The aim is to locate the strain along [0001] under uniaxial stress for which the uniaxial stress of NbN (WC type) comes to -3.6 GPa within 0.7 GPa, using PBE in CP2K. Keep in mind that the available settings are limited to -1, -0.5, +0.5 and +1 %.

Starting at +1 %, the calculation yields 7.1 GPa.

Because more stretching needs more tensile stress, a result that is too high points toward +0.5 %. Running that setting gives 3.6 GPa.

Drawing a straight line through the two most recent points puts the target near -0.53 %, so the next run is at -0.5 %, the closest setting available, and it yields -3.7 GPa.

This is close enough to the target of -3.6 GPa, and the search ends after three runs.